The question here: at what share of S replaced by Te does the density of states near the Fermi level of HfSnS4 (P2/m) reach 0.167 states/eV per atom, within 0.010 states/eV per atom? We answer it with r2SCAN+D3(BJ) calculations in VASP. Only the settings 25, 50, 75 and 100 % can actually be computed here.

At 50 %, the first result is 0.225 states/eV per atom. The value is too high, and one run alone does not show the direction, so we add a run at 100 %. Result: 0.376 states/eV per atom. Drawing a straight line through the last two results, we expect the target at about 31 %. At 25 %, the nearest setting we can use, the result is 0.169 states/eV per atom. That meets the target, so we stop after three runs.